This brief records a search among 13 crystals that contain iridium for a density of 18.66 g/cm³ (tolerance 0.40 g/cm³). Each candidate is calculated in turn with SIESTA at the LDA level.

The table below gives the known mean atomic mass for every candidate.

```
candidate        structure  mean atomic mass (u)
PtIr                  R-3m                   194
VIrSi2              Pmc2_1                    75
NiIr3           Cu3Au type                   159
Co2Ir            CdI2 type                   103
AlCuIr                Imma                    94
Co2PtIrSi4              Pm                    77
Ir2P          antifluorite                   138
ZrIr3           Cu3Au type                   167
TaCoIrRu              Pmmm                   133
IrTe2            CdI2 type                   149
TiAlIr2             P4/mmm                   115
Ni2Ir5Si2Ge2          P3m1                   116
Cu6RhIr              P-6m2                    85
```

Previous calculations on crystals that contain iridium show that a higher density is mostly found together with a higher mean atomic mass. The next candidate is chosen with this in mind. Calculation begins with TaCoIrRu, which gives 16.64 g/cm³. The last value being too low, IrTe2 follows, with a higher mean atomic mass of 149 u. It returns 10.38 g/cm³. Against expectation, IrTe2 gives a value further from the target. Mean atomic mass evidently does not decide the outcome alone, and the search proceeds. Being too low, the last result points to a higher mean atomic mass. PtIr, with 194 u, is calculated next and gives 22.64 g/cm³. From the last two results, a straight line indicates a mean atomic mass of roughly 179 u. ZrIr3, whose mean atomic mass of 167 u is nearest among those left, gives 18.56 g/cm³. With this result inside the tolerance, the crystal is identified and the search stops.